We want the strain along [100] under uniaxial stress at which ZnFe6Si (P2/m) has a volume per atom of 11.68 Å³. A tolerance of 0.01 Å³ is allowed. The runs use PBE in VASP 6.6.1. The setting is limited to a fixed set. It can take -1.6, -0.8, 0, +0.8 and +1.6 %, and nothing in between.

First run: 0 %. Result: 11.79 Å³. So far the value is too high. Physics helps here: stretching a crystal usually gives it more volume. The next run therefore uses -0.8 % and gives 11.74 Å³. The linear estimate from the last two runs is about -1.76 %. We take -1.6 %, the closest available setting. The result is 11.68 Å³. This is within the tolerance. The search ends after three runs.